Calculations with PBE+D3(BJ) in GPAW were used to find the biaxial strain in the (0001) plane at which W2Se3S (P3m1) attains a density of 9.078 g/cm³, within 0.020 g/cm³. The settings available for the runs are limited to -0.75, 0, +0.75 and +1.5 %.

The calculation at 0 %, the first of the series, gave 9.196 g/cm³. Because stretching a crystal usually lowers its density, a value that is too high indicates on which side the next setting should lie. Accordingly, +1.5 % was tried, with a result of 8.975 g/cm³. A straight line through the last two runs reaches the target at about +0.80 %. The nearest available setting, +0.75 %, gave 9.084 g/cm³. The target is thus reached at +0.75 %, with 9.084 g/cm³.